For CaO (rock salt), the pressure is sought at which a shear modulus of 108 GPa is obtained, with a tolerance of 1 GPa. All runs were carried out with LDA in VASP 6.6.1. Runs are possible at 0, 4, 8, 12 and 16 GPa only, and no other settings were considered.

Starting at 0 GPa, the calculation yields 89 GPa.

Since the value at the extreme setting used first was too low, the search was continued on the only remaining side, with 4 GPa. A value of 94 GPa was obtained.

A linear estimate from the last two runs places the target at about 15.2 GPa. The calculation is therefore performed at 16 GPa, the closest available setting, and yields 108 GPa.

This result meets the target within the tolerance. The search was accordingly concluded, three runs having been made in all.